Using GPAW with PBE+D3(BJ), a series of runs for ScHS2 (Cmc2_1) was made to locate the biaxial strain in the (010) plane that gives a minimum direct gap of 1.69 eV to within 0.01 eV. Runs are restricted to 0, +0.5, +1 and +1.5 %.

A value of 1.65 eV is obtained in the first run, at 0 %. The first run was made at one end of the available range, and its result was too low. Only settings on one side of it therefore remain, and the next run uses +1 %, which gives 1.73 eV.

From a straight line through the two most recent results, the target should be met at roughly +0.50 %. At +0.5 %, the nearest available setting, the result is 1.69 eV. With this value inside the tolerance, the search is complete.